The target was a mean nearest-neighbour distance of 2.226 Å for BaSrZr2O6 (Imm2), with a tolerance of 0.001 Å, and the setting to find was the strain along [001] under uniaxial stress. All runs used PBE in VASP 6.6.1. Only the settings -1.2, 0, +1.2 and +2.4 % were available for runs, so I could not check anything in between.

The starting point was 0 %, and the run there gave 2.215 Å.

With the result too low, I used the fact that stretching a crystal usually moves its atoms apart to pick the side of the next step. +2.4 % gave 2.226 Å. With that run inside the tolerance, the search was complete after two runs.